We search 13 crystals that contain arsenic for one whose estimated Vickers hardness equals 3.96 GPa within 0.10 GPa. Each candidate requires a calculation with PET-OMat-S, carried out in UPET 0.3.1.

The formation energy of each candidate is known from earlier calculations and is listed in the following table.

```
candidate       structure  formation energy (eV/atom)
Al2Ga2AsP3           Amm2                      -0.487
GaIn2AsP2              Cc                      -0.273
GaIn2Sb2As          I-4m2                      -0.149
InBAsP               Ima2                       0.129
Al3GaSb2As2          Amm2                      -0.264
GaIn2As2N              Cm                      -0.126
AlGa3InAs5            R3m                      -0.324
AlGa2As2P           I-4m2                      -0.403
Ga2In4Sb3As3       Pmn2_1                      -0.169
Al2InSbAs2           Imm2                      -0.279
Al4As3P              Pmm2                      -0.514
InAs          zinc blende                      -0.235
Al2Ga3SbAs4           R3m                      -0.325
```

Earlier results for crystals that contain arsenic show that those with a higher formation energy mostly have a lower estimated Vickers hardness. This guides the choice of the next candidate.

Starting with GaIn2Sb2As, the estimated Vickers hardness is found to be 3.33 GPa.

The value is below the target, which points to a lower formation energy. Accordingly, InAs (formation energy -0.235 eV/atom) is calculated and gives 3.95 GPa.

Since this is within the tolerance, this crystal is the one that was looked for.